## Finding the thickness of a film with (10-10) faces at which AlN (wurtzite) reaches a target band gap

At which thickness of a film with (10-10) faces does the band gap of AlN (wurtzite) reach 2.74 eV, within 0.01 eV? We answer this with PBE+D3(BJ) calculations in VASP. Before these calculations, all structures had been relaxed with PBEsol. Only a fixed set of settings can be used. These are 8.1, 10.8, 13.5 and 16.2 Å.

At 8.1 Å, the first run gives 2.59 eV. We started at an extreme setting. The value there is too low. This leaves settings on one side only. Next comes 13.5 Å, with a result of 2.74 eV. That is within the tolerance, so the search stops here.